Among 9 crystals that contain hafnium, we want one whose band gap comes to 3.443 eV, within 0.200 eV. The calculations use LDA in Quantum ESPRESSO 7.5, one candidate at a time. The crystal structures themselves come from an earlier relaxation with r2SCAN, a separate method.

Before we start, the table shows the known mean atomic mass of every candidate.

```
candidate             mean atomic mass (u)
HfSiGe2 (P-4m2)                       88.0
HfTiO4 (P2_1/m)                       48.4
Y2Hf2O7 (C2/m)                        58.8
HfTi2VO8 (Cm)                         37.8
ZrHfTi2Si4Ge4 (C222)                  64.0
ZrHfPb2O6 (Pmm2)                      78.0
HfTiN2 (C2/m)                         63.6
ZrHf3O8 (Amm2)                        62.9
ZrHf3Nb2N6 (P3m1)                     74.7
```

To choose well, we use what earlier results show for crystals that contain hafnium, namely that a higher mean atomic mass mostly comes with a smaller band gap. The first candidate is ZrHf3O8, which gives 4.333 eV. Since the result is too high, the next candidate should have a higher mean atomic mass. We take ZrHf3Nb2N6 (74.7 u) and get 0.000 eV. A straight line through the last two results puts the target at a mean atomic mass of about 65.3 u. Of the crystals left, ZrHfTi2Si4Ge4 comes nearest, with 64.0 u, and it gives 0.000 eV. That is too low, so next we try a crystal with a lower mean atomic mass: HfTiN2, whose mean atomic mass is 63.6 u. It gives 0.000 eV. Here the search comes to an end without a hit. To see why, look at the range: based on what we have computed and the rule behind the search, the mean atomic mass should sit between 62.9 u and 63.6 u. Every candidate still left lies outside it. Of the crystals we did compute, ZrHf3O8 came closest, with 4.333 eV.